Target: a mean nearest-neighbour distance of 2.4017 Å for Si3Ge2Sn (Imm2), within 0.0007 Å. Calculations with LDA in CP2K search over strain along [100] under uniaxial stress. Runs can be made at -2.4, -1.6, -0.8 and 0 % and at no other settings.

At 0 %, the result is 2.4060 Å. The value so far is too high. Since stretching a crystal usually moves its atoms apart, the next run uses −0.8 %, which gives 2.4016 Å. This is within tolerance of the target, 2.4017 Å, and the search ends after two runs.